Question: which of 10 crystals of two elements has a mean nearest-neighbour distance of 2.795 Å, within 0.030 Å? The mean nearest-neighbour distance is calculated with WC in SIESTA 5.4.2, one candidate at a time.

For all candidates the mean atomic mass is available in advance, as listed below.

| candidate | structure | mean atomic mass (u) |
|---|---|---|
| CuAg3 | Cu3Au type | 97 |
| Cu3Pt | I4/mmm | 96 |
| AgW3 | Cu3Au type | 165 |
| BAs | wurtzite | 43 |
| Al2Cu | I4/mcm | 39 |
| FeCo3 | Cmmm | 58 |
| SrO | NiAs type | 52 |
| TaSi | rock salt | 105 |
| HfN | WC type | 96 |
| BN | zinc blende | 12 |

Earlier results for crystals of two elements show that those with a higher mean atomic mass mostly have a larger mean nearest-neighbour distance. This guides the choice of candidates. The search begins with Cu3Pt, for which the calculated mean nearest-neighbour distance is 2.582 Å. The value is below the target. The next candidate, TaSi, has a higher mean atomic mass (105 u) and gives 2.556 Å. The result for TaSi moved away from the target, against the rule of thumb. The mean atomic mass is therefore not all that counts. The search continues. Since the result falls short of the target, the search turns to AgW3, whose mean atomic mass is higher, at 165 u. Its result is 2.816 Å. This crystal satisfies the tolerance for the target value 2.795 Å, which ends the search after three runs.